Target: a mean nearest-neighbour distance of 2.226 Å for TiTaNb2C4 (P2/m), within 0.001 Å. The biaxial strain in the (010) plane is varied, and each run is calculated with PBE in GPAW. Runs can be made at -0.8, 0, +0.8 and +1.6 % and at no other settings.

At 0 %, the first run yields 2.212 Å. The value so far is too low. Since stretching a crystal usually moves its atoms apart, the next setting is +0.8 %, which gives 2.222 Å. The last step went the right way but not far enough, so +1.6 % is next. It gives 2.226 Å. With 2.226 Å at +1.6 %, the search ends after three runs.